### Finding a match for a given net spin moment per atom in films with (100) faces

This memo tracks a search over 14 films with (100) faces. Target net spin moment per atom: 0.51 μB, within 0.08 μB. Runs use WC in SIESTA, one crystal at a time. Geometry relaxation was done with a different method, PBEsol, before these calculations.

Density of states near the Fermi level for each candidate, known from earlier calculations:

| candidate | crystal structure | film | DOS within 0.2 eV of the Fermi level (states/eV per atom) |
|---|---|---|---|
| TiVO4(100) | P-42_1m | 4.6 Å | 0.4 |
| Fe3NiP2(100) | Pmn2_1 | 3.5 Å | 0.9 |
| Mn2Fe2Co(100) | C2/m | 11.5 Å | 1.2 |
| RbZrFeAs2(100) | I-4m2 | 8.4 Å | 0.5 |
| V5Se2O8(100) | – | 11 Å, Se at the surface | 0.5 |
| FeCo2Ni(100) | I-4m2 | 5.2 Å | 1.1 |
| Mn2As(100) | P4/nmm | 8.9 Å | 0.7 |
| HfVO4(100) | P-42_1m | 4.7 Å | 0.5 |
| Co2C(100) | Pnnm | 8.6 Å | 1.0 |
| CoCu4(100) | C2/m | 7.3 Å | 0.9 |
| FeCoNi(100) | I4mm | 4.9 Å | 1.2 |
| MnFeNi(100) | I4mm | 3.6 Å | 1.2 |
| V5S2O8(100) | – | 11 Å, S at the surface | 0.4 |
| VO2(100) | – | 11 Å, O at the surface | 0.4 |

Earlier results for films with (100) faces show that a higher density of states near the Fermi level mostly goes with a larger net spin moment per atom. This guides the choice. The first run is on FeCo2Ni(100). It gives 1.72 μB. Too high. We choose Mn2As(100), with a lower density of states near the Fermi level of 0.7 states/eV per atom. It gives 1.79 μB. For Mn2As(100) the result moved away from the target. The density of states near the Fermi level is a rough guide only. We continue. A candidate with a lower density of states near the Fermi level was needed because the result was too high. TiVO4(100), with 0.4 states/eV per atom, gave 0.16 μB. Too low. Next is a crystal with a higher density of states near the Fermi level: RbZrFeAs2(100), at 0.5 states/eV per atom. It gives 0.48 μB. This is the crystal in question, and the search is done.